**Effect of biaxial strain in the (001) plane on the volume per atom of YAl3In2N6 (Cm), with a target value in view**

Question: what biaxial strain in the (001) plane gives YAl3In2N6 (Cm) a volume per atom of 13.37 Å³, within 0.02 Å³? The runs below use PET-OMat-S as implemented in UPET. Runs are available at -1, -0.5, 0, +0.5 and +1 % and at no other settings.

My first run is at 0 %. It gives 13.45 Å³. Result so far: too high. It is known that stretching a crystal usually gives it more volume, which points to -0.5 %. That run gives 13.38 Å³. It matches the target of 13.37 Å³ within the tolerance. Search complete.